Here's the question. At what pressure does the lattice parameter a of Ge (P6_3/mmc) reach 3.9424 Å, within 0.0040 Å? We answer it with Tersoff calculations in LAMMPS. Runs are possible at 0, 1.5, 3 and 4.5 GPa. That's the full list.

We start at 0 GPa. That gives 4.0000 Å. Right now we are too high. Here is the physics: pressure usually shortens the lattice parameters. That points to 3 GPa. The result is 3.9516 Å.

Still short of the target. We go further, to 4.5 GPa. There it's 3.9300 Å. Between 3 GPa and 4.5 GPa there is nothing else to try. The target 3.9424 Å lies between them, yet both results miss the tolerance. We report 3 GPa, with 3.9516 Å, as the closest. A straight line between the two suggests 3.6 GPa.